# Search among crystals of three elements for a target Debye temperature

The search covers 15 crystals of three elements. Debye temperature is calculated successively with PET-OMAD-S in UPET until a value within 20 K of 384 K is found.

The table lists the volume per atom of every candidate, taken from earlier calculations.

```
candidate  structure  volume per atom (Å³)
La2SO2         P-3m1                  19.6
GaMo6As         Pm-3                  14.8
ZnCd3Te4       Pm-3m                  26.0
CoW2B2          Immm                  10.1
TaMoN2          Pmm2                  10.3
BaFe2P2       I4/mmm                  17.3
MgPb2S3         Immm                  23.0
TaSiBi        P4/nmm                  19.2
MgZn3O4        Pm-3m                   9.6
CdCN2          I-42d                  16.6
Ca2SbCl         P3m1                  32.8
NaSbO3           R-3                  13.2
Pt4SiGe         C2/m                  15.8
Si3GeC2        I-4m2                  13.2
Al2NiCu       P4/mmm                  12.3
```

Trend used for selection, valid for crystals of three elements: a larger volume per atom usually goes with a lower Debye temperature, according to earlier results. Ca2SbCl is calculated first. Result: 176 K. The result falls short of the target. The next choice, MgPb2S3, has a smaller volume per atom of 23.0 Å³ and gives 260 K. Since the value is below the target, BaFe2P2 is chosen for its smaller volume per atom (17.3 Å³). Result: 383 K. With 383 K, BaFe2P2 meets the target of 384 K after three runs.